**Finding among crystals that contain barium a crystal with a given maximum zone-centre phonon frequency without LO shift**

This search looks among 13 crystals that contain barium for one whose maximum zone-centre phonon frequency without LO shift equals 775.81 cm⁻¹, within 30.00 cm⁻¹. Candidates are calculated one after the other with PBEsol in the unnamed plane-wave code. The table below lists the bulk modulus of each candidate, taken from earlier calculations.

| candidate | bulk modulus (GPa) |
|---|---|
| BaScBO3F2 (P-62c) | 68.2 |
| Ba2HfTaO6 (Fm-3m) | 181.9 |
| BaSrHf2O6 (Fm-3m) | 170.3 |
| Ba3LaBi2 (Immm) | 27.9 |
| Ba2ScSbO6 (P4/mmm) | 142.4 |
| Ba2LiRuO6 (Fm-3m) | 96.9 |
| Ba2TiMoO6 (Fm-3m) | 186.3 |
| BaCaTi2O6 (Fm-3m) | 185.0 |
| Ba2TaAsO6 (Fm-3m) | 152.0 |
| Ba2SnPbO6 (P4/mmm) | 128.1 |
| Ba2TiSiO6 (Fm-3m) | 192.5 |
| Ba2SrS3 (Immm) | 48.2 |
| BaGa3Cu (I4mm) | 61.4 |

Previous results for crystals that contain barium point to a common trend, in which candidates with a higher bulk modulus mostly have a higher maximum zone-centre phonon frequency without LO shift. This trend is used to pick the next candidate.

The first calculation is for BaCaTi2O6. Its maximum zone-centre phonon frequency without LO shift comes out as 810.94 cm⁻¹. Since the value is too high, a candidate with a lower bulk modulus is chosen next. This is Ba2HfTaO6, whose bulk modulus is 181.9 GPa, and its result is 776.61 cm⁻¹. That meets the target of 775.81 cm⁻¹ within the tolerance, and the search stops after two runs.